Finding the share of O replaced by Se that gives GeO2 (P3_121) a set lattice parameter a

Search over share of O replaced by Se for GeO2 (P3_121): the lattice parameter a should come to 5.021 Å within 0.003 Å. Calculations: PBEsol, the unnamed code. Calculations can be done at 0, 2.08, 4.17 and 16.67 % only.

Run 1 at 0 % yields 4.990 Å. The first run used a setting at one end of the available range, and its value came out too low. Only settings on one side remain, so the next run uses 4.17 %. It gives 5.031 Å.

Runs at 0 % and 4.17 % enclose the target. The run at 2.08 % in between gives 5.014 Å. The target of 5.021 Å falls between the results of two adjacent settings, 2.08 % and 4.17 %. Both miss the tolerance, so the search stops without a match. The best available is 2.08 % at 5.014 Å. A linear estimate places the target at about 2.9 %.